Runs with PBE+D3(BJ) in VASP 6.6.1 are made on 13 crystals that contain molybdenum, one candidate at a time, to find one with an effective hole mass of 0.71 mₑ to within 0.03 mₑ. Earlier calculations give the following values of minimum direct gap for the candidates.

| candidate | structure | minimum direct gap (eV) |
|---|---|---|
| W3MoS8 | Pmm2 | 1.43 |
| W3MoSe8 | Imm2 | 1.18 |
| W3MoTe4Se4 | Pmm2 | 0.85 |
| Mo2TeSe3 | P-3m1 | 0.88 |
| WMo3S8 | Pm | 1.20 |
| MoTeSe | Pm | 1.08 |
| Mo2SeS3 | P-3m1 | 1.58 |
| W3MoTe3Se4S | Pm | 0.82 |
| Mo2SeS3 | C2/m | 1.40 |
| MoSe2 | R3m | 1.54 |
| W3MoTe2Se6 | P3m1 | 1.15 |
| Mo2TeSe2S | P-3m1 | 0.84 |
| WMo3Se8 | Pmm2 | 1.04 |

Earlier results for crystals that contain molybdenum show that those with a larger minimum direct gap mostly have a smaller effective hole mass, which guides the choice here.

1. We begin with WMo3Se8. Its effective hole mass is calculated as 0.90 mₑ.
2. Too high. Moving to a larger minimum direct gap, we try WMo3S8 (1.20 eV), which gives 0.67 mₑ.
3. A straight line through the last two results puts the target at a minimum direct gap of about 1.17 eV. Of those left, W3MoSe8 (1.18 eV) is nearest, and it gives 0.86 mₑ.

Search ended with nothing in range. To reach 0.71 mₑ, the crystal would need a minimum direct gap somewhere between 1.18 eV and 1.20 eV, judging by the results so far and the rule we have followed. No untried candidate falls there. Best result: 0.67 mₑ, for WMo3S8.